The target is a volume per atom of 16.28 Å³, within 0.20 Å³. The candidates are 10 crystals of space group R-3m that contain molybdenum. Each is calculated in turn with PET-OMat-S in UPET.

We already know the mean atomic mass of every candidate. The table lists these values.

| candidate | mean atomic mass (u) |
|---|---|
| TiMoN2 | 43.0 |
| RhMo | 99.4 |
| Nb6MoN7 | 53.7 |
| Nb2WMo2 | 112.3 |
| TaNbW2Mo4 | 128.2 |
| MnMo3 | 85.7 |
| Nb2Mo3 | 94.7 |
| IrMo | 144.1 |
| CoMo | 77.4 |
| TiMoSi2 | 50.0 |

Earlier results for crystals of space group R-3m that contain molybdenum show a pattern. Those with a higher mean atomic mass mostly have a larger volume per atom. This guides the choice.

The search begins with Nb6MoN7. It gives 10.93 Å³. This is too low. So a crystal with a higher mean atomic mass comes next. That is TaNbW2Mo4, with a mean atomic mass of 128.2 u. It gives 16.39 Å³. This crystal fits. The search is complete after two runs.